### Setting the pressure to reach a wanted Fermi velocity for CuSn (NiAs type)

The task: find the pressure at which CuSn (NiAs type) has a Fermi velocity of 11.313 ×10⁵ m/s, give or take 0.010 ×10⁵ m/s. Each trial is a PBEsol calculation run in the unnamed code. Only the settings 0, 2, 4 and 6 GPa are open to us, so we work with these.

As a starting point we take 4 GPa, which gives 11.494 ×10⁵ m/s. That is too high. From one run we cannot tell which way to go, so we try 2 GPa next. It gives 11.406 ×10⁵ m/s. A linear estimate from the last two runs puts the target at roughly -0.1 GPa. The nearest setting we can use is 0 GPa, which gives 11.316 ×10⁵ m/s. That is within the tolerance of the target, so no further runs are needed.